Calculations with HSE06+D3(BJ) in the unnamed code determine the strain along [11-20] under uniaxial stress at which Ga3InSe4 (P3m1) has a band gap of 1.175 eV, to within 0.020 eV. Before these calculations, all structures had been relaxed with PBE+D3(BJ). The available settings are limited to -2.4, -1.2, 0, +1.2 and +2.4 %.

First run, at 0 %: 1.380 eV.

The value is too high, and one run does not show the direction. A second run at -2.4 % gives 1.584 eV.

From a straight line through the two latest results, the target is expected near +2.4 %. At +2.4 %, the nearest setting available, the result is 1.162 eV.

The target was 1.175 eV. This result is within tolerance, and the search stops here.